A target formation energy among crystals of space group Pm

Among 11 crystals of space group Pm, we look for one with a formation energy of 0.4523 eV/atom, to within 0.0600 eV/atom. Calculations use LDA in CP2K, one candidate per run. The mean atomic mass of each candidate is already known and listed below:

| candidate | mean atomic mass (u) |
|---|---|
| GePb6C | 165.98 |
| Si6GeSn2PbC6 | 47.36 |
| CuAg2Sn | 99.50 |
| Sb4TeSe3S2 | 91.57 |
| Hg2Pb2Te3Se | 159.67 |
| Fe3NiP4 | 43.77 |
| TiCdH2O4 | 28.29 |
| ZrSi3Ge2N8 | 30.91 |
| Si3Ge11Sn2 | 70.04 |
| Mo4Te2SeS5 | 73.19 |
| MgZnCd2Te4 | 103.11 |

We choose candidates with one rule in mind: in earlier results for crystals of space group Pm, those with a higher mean atomic mass mostly had a higher formation energy.

First up is CuAg2Sn, which gives 0.0550 eV/atom.

That's too low, so next is a crystal with a higher mean atomic mass: MgZnCd2Te4, at 103.11 u. It gives −0.4796 eV/atom.

The result for MgZnCd2Te4 moved away from the target, against the rule of thumb, so the mean atomic mass is not all that counts. The search goes on. Because the result is too low, Hg2Pb2Te3Se is calculated next. Its mean atomic mass of 159.67 u is higher, and it yields −0.2211 eV/atom.

Because the result is too low, GePb6C is calculated next. Its mean atomic mass of 165.98 u is higher, and it yields 0.4434 eV/atom.

This crystal meets the target, and the search ends after four runs.